We ask at which pressure the density of Na3InSe2 (Pmmm) reaches 3.28 g/cm³, within 0.01 g/cm³. PET-OMAD-S calculations in UPET answer this. Calculations are available only at 0, 0.5, 1 and 2 GPa.

The search begins at 0 GPa, with a result of 3.01 g/cm³. So far the value is too low. The next setting is 1 GPa, chosen because pressure raises the density. It gives 3.16 g/cm³. A linear estimate from the last two runs gives about 1.80 GPa. We run at 2 GPa, the closest setting, and obtain 3.28 g/cm³. The target is reached within the tolerance. In total, three runs were made.